The aim of this search is to identify, among 13 crystals of three elements, one whose electronic permittivity equals 2.91 to within 0.20. Each candidate was calculated individually with Quantum ESPRESSO at the LDA level. The minimum direct gap of each candidate, as known from earlier calculations, is listed in the table below.

```
candidate,minimum direct gap (eV)
BaZrO3 (cubic perovskite),3.35
CaClF (half-Heusler),6.04
Al2CdTe4 (I-4),1.66
BaHF (half-Heusler),3.47
KLaO2 (R-3m),3.60
SrTiO3 (I4/mcm),2.05
HfTiO4 (I-4m2),2.54
RbTaO3 (cubic perovskite),2.49
CsSrH3 (cubic perovskite),2.30
TiPtGe (half-Heusler),1.82
ScInN2 (P3m1),1.56
BaTiO3 (cubic perovskite),1.89
Al2AsP (P-4m2),1.31
```

Among crystals of three elements, a larger minimum direct gap has in earlier results mostly gone with a lower electronic permittivity. The selection of candidates was guided accordingly. The calculation for BaTiO3, the first candidate, gives 6.76. The value lies above the target. The next candidate, BaZrO3, has a larger minimum direct gap of 3.35 eV and yields 4.92. As the result exceeds the target, we turned to KLaO2, whose minimum direct gap is larger (3.60 eV). The calculated value is 3.78. This is too high, so a crystal with a larger minimum direct gap was chosen next: CaClF, with a minimum direct gap of 6.04 eV. It gives 2.88. This crystal is therefore the one sought, and the search ends here.